# Bi2Te3 (single layer): adjusting the biaxial strain in its plane to match a given electron affinity

The task: find the biaxial strain in its plane at which Bi2Te3 (single layer) has an electron affinity of 4.69 eV, give or take 0.03 eV. Each trial is a PBEsol calculation run in VASP. The available settings are limited to -1, 0, +1 and +2 %.

Run one is at 0 % and yields 4.46 eV. Since the result is too low and one point says nothing about the trend, we also try −1 %. This gives 4.30 eV. Drawing a straight line through the last two points, we expect the target near +1.4 %. We run the closest setting, +1 %, and get 4.61 eV. The direction was right, so we continue further, to +2 %. The result is 4.75 eV. The search ends without a match. The target of 4.69 eV falls between +1 % and +2 %, two neighbouring settings, and neither is close enough. The better of them is +2 %, at 4.75 eV. A straight line between their results crosses the target at about +1.6 %.